For WMoO6 (Amm2), the biaxial strain in the (001) plane is adjusted until the density comes to 6.06 g/cm³, within 0.01 g/cm³. The density is calculated with rev-vdW-DF2 in VASP. Runs are available only at -1.5, 0, +1.5 and +3 %.

The first run, at 0 %, gives 6.13 g/cm³.

The last result was too high. The next setting was chosen on the side indicated by a known effect. That effect is that stretching a crystal usually lowers its density. With +1.5 %, the value is 6.06 g/cm³. The search finished after two runs. The last result is within the tolerance.